This search looks for the biaxial strain in the (0001) plane that brings the mean nearest-neighbour distance of HfSe2 (CdI2 type) to 2.6663 Å within 0.0020 Å, using VASP 6.6.1 with optB88-vdW. Only the following settings are available for runs: -3, -1.5, 0, +1.5 and +3 %.

Our first setting is +1.5 %, which gives 2.6973 Å. The current result is too high. It is known that stretching a crystal usually moves its atoms apart, so the search continues with −1.5 %. This gives 2.6734 Å.

A straight line through the last two runs reaches the target at about −2.4 %. The nearest available setting is −3 %, which gives 2.6620 Å. The closest result is 2.6620 Å, from −3 %, but it is still outside the tolerance. The target 2.6663 Å lies between the results for the neighbouring settings −3 % and −1.5 %, and a linear estimate places it at about −2.4 %.